At which strain along [001] under uniaxial stress does the transverse strain of TaV2 (cubic Laves) equal -0.420 %, within 0.040 %? The question is answered by PET-MAD-S 1.6 calculations in UPET. No settings other than -1.5, -0.75, +0.75 and +1.5 % are accessible to calculation.

The initial run is made at -0.75 % and gives 0.198 %.

At this stage the result was too high. It is known that a crystal that is stretched in one direction usually shrinks across it. Accordingly, the search moved to +1.5 %, where the calculated value was -0.405 %.

This result lies within the tolerance, and the search ended.